The question here: at what biaxial strain in the (001) plane does the strain normal to the plane of Hf5N5O2 (C2/m) reach −0.55 %, within 0.10 %? We answer it with PBE calculations in VASP. Calculations can be done at -1.6, -0.8, +0.8 and +1.6 % and at no other settings.

Starting at −1.6 %, we obtain 1.24 %.

We are too high at the moment. Recall that a crystal that is stretched in a plane usually gets thinner across it. Following that, we try +0.8 % next, which gives −0.55 %.

This is within the tolerance, and no further runs are needed.